Using r2SCAN calculations in the unnamed code, one crystal at a time, we look among 16 crystals of space group Pmn2_1 for a transverse speed of sound of 1.12 km/s, within 0.10 km/s.

The mean nearest-neighbour distance of every candidate is already known from earlier calculations, and the values are collected in the following table.

| candidate | mean nearest-neighbour distance (Å) |
|---|---|
| FeTeSe | 2.4275 |
| LiAgCl2 | 2.4052 |
| YSc3O6 | 2.1225 |
| NbWC | 2.1318 |
| CsRbPb2Cl6 | 2.9532 |
| Ga2AsP | 2.3817 |
| RuTeSe | 2.5233 |
| CsRbPb2I6 | 3.3241 |
| In2AsP | 2.5788 |
| OsTeSe | 2.5243 |
| ZrTiN | 2.1430 |
| GaAlN2 | 1.8992 |
| FeSbI | 2.5533 |
| Al2AsP | 2.3919 |
| NiPtSi2 | 2.3467 |
| Ge7C | 2.2360 |

Earlier results for crystals of space group Pmn2_1 show that mean nearest-neighbour distance and transverse speed of sound mostly move in opposite directions, so that a larger mean nearest-neighbour distance tends to go with a smaller value of transverse speed of sound. We use this to guide the choice among the candidates.

First we calculate ZrTiN and obtain a transverse speed of sound of 4.13 km/s. Since the result is too high, we choose CsRbPb2Cl6, whose mean nearest-neighbour distance of 2.9532 Å is larger. The calculation gives 1.40 km/s. We are above the target and therefore move to a larger mean nearest-neighbour distance. For CsRbPb2I6, at 3.3241 Å, we find 1.11 km/s. With this result the search ends, since the crystal matches the target of 1.12 km/s.